The question for Si2C (P3m1) is this: at which pressure does its density come to 3.068 g/cm³, within 0.009 g/cm³? Calculations with PBEsol in VASP will tell us. In answering this, we are restricted to the settings at which a run can be made, namely 0, 2, 4 and 6 GPa.

Our first run is made at 0 GPa and returns 3.003 g/cm³.
So far the result is too low. Physics tells us that pressure raises the density, and following that hint we move to 4 GPa, where the value comes out at 3.093 g/cm³.
A linear estimate from the last two runs places the target near 2.9 GPa. The nearest setting we can use is 2 GPa, and there the calculation gives 3.047 g/cm³.
The neighbouring settings 2 GPa and 4 GPa give results on either side of the target of 3.068 g/cm³, yet neither falls within the tolerance. The closer of the two is 2 GPa, with 3.047 g/cm³, and a straight line between the two results would reach the target at about 2.9 GPa.